At which biaxial strain in its plane does the minimum direct gap of WMoSe4 (single layer) reach 1.73 eV, within 0.02 eV? This was determined by GLLB-SC calculations in GPAW. Before these calculations, all structures were relaxed with r2SCAN. Calculations are available only at 0, +1, +2 and +3 %.

The value obtained at 0 %, the starting point, is 1.98 eV.
The value from the first run, taken at an end of the range, was too high. Since the search cannot go further in that direction, it proceeds to +2 %, where the value is 1.73 eV.
With 1.73 eV at +2 %, the target of 1.73 eV is met after two runs.